**Pressure and the density of AlN (wurtzite)**

The goal is the pressure at which AlN (wurtzite) has a density of 3.47 g/cm³, to within 0.01 g/cm³. Runs use PET-OMAD-S in UPET. The calculations can be run at 0, 5, 10, 15 and 20 GPa and at no other settings.

At 0 GPa, the calculation gives 3.25 g/cm³. The value so far is too low. Since pressure raises the density, the next setting is 10 GPa, which gives 3.41 g/cm³.

A straight line through the two latest runs hits the target near 13.8 GPa, so the next run is at 15 GPa. It gives 3.48 g/cm³. This is within the tolerance, so the search ends.